We searched 13 films that contain arsenic for one with an ionisation energy of 5.33 eV, within 0.03 eV. Each candidate was calculated in turn with PBEsol in VASP 6.6.1. Earlier calculations give the band gap of every candidate. These values are listed below.

```
candidate           crystal structure                    film  band gap (eV)
Ga5As3P2(010)                      Cm                   5.9 Å            0.2
AlInAsP(11-20)                   P3m1                   8.1 Å            1.4
AlAsN2O(010)                       Cc                   8.7 Å            2.1
Al3Ga3Sb2As3P(010)                 Cm                   6.1 Å            0.2
B2AsN(010)                       C2/m                   6.6 Å            0.4
MgCdAsCl(11-20)                  P3m1                   6.6 Å            0.6
Al4SbAs3(010)                      Cm                  10.3 Å            0.6
AlIn4Sb3As2(010)                   Cm                   8.9 Å            0.9
Al2AsP(11-20)                    P3m1                  11.9 Å            1.5
GaIn2AsN2(11-20)                 P3m1                   7.2 Å            0.3
In2AsN(11-20)                     R3m                   5.8 Å            0.2
BeSiAs2(110)                    I-42d                   3.8 Å            1.2
Ga2AsP(110)                         –  8 Å, As at the surface            0.9
```

Among films that contain arsenic, a larger band gap mostly goes with a higher ionisation energy, according to earlier results. This trend guided the search.

For Al4SbAs3(010), the first candidate, the ionisation energy is 5.19 eV. To raise the result, we chose Ga2AsP(110), whose band gap is larger (0.9 eV). This gives 4.99 eV. For Ga2AsP(110), the value went the wrong way. The band gap alone does not decide the result. To raise the result, we chose Al2AsP(11-20), whose band gap is larger (1.5 eV). This gives 5.51 eV. The linear estimate for the band gap is 1.3 eV. Among those left, AlInAsP(11-20) is closest, at 1.4 eV. Its value is 5.35 eV. The target is met by AlInAsP(11-20), at 5.35 eV.